### Biaxial strain in the (001) plane as a control on the density of LiAg2 (cubic Laves)

The task was to find the biaxial strain in the (001) plane that brought the density of LiAg2 (cubic Laves) to 6.177 g/cm³, within 0.010 g/cm³. Calculations were done with MACE-MPA-0 in MACE 0.3.16. The search was limited to the settings for which runs were possible, namely -2, -1, 0, +1 and +2 %.

The first run, at 0 %, gave 6.070 g/cm³.

The result so far was too low. It is known that stretching a crystal usually lowers its density, so −1 % was chosen next and gave 6.122 g/cm³.

Following a straight line through the previous two runs to about −2.1 %, we ran at the nearest setting, −2 %, and obtained 6.176 g/cm³.

The run at −2 % gave 6.176 g/cm³, which met the target of 6.177 g/cm³, after three runs.